For VHI (P6_3/mmc), the goal is a density of 4.67 g/cm³ within 0.03 g/cm³, and MACE-MPA-0 calculations in MACE are used to find the pressure that achieves it. Runs were possible at 0, 2, 4 and 6 GPa and at no other settings, which limits the question to these points.

Starting at 6 GPa, the calculation returns 4.86 g/cm³. The value so far was too high. Because pressure raises the density, the next run used 2 GPa, which gave 4.46 g/cm³.

The straight line through the two latest points crosses the target at about 4.1 GPa, and the nearest available setting, 4 GPa, yields 4.67 g/cm³. The value is therefore acceptable, and the search concludes after three runs in total.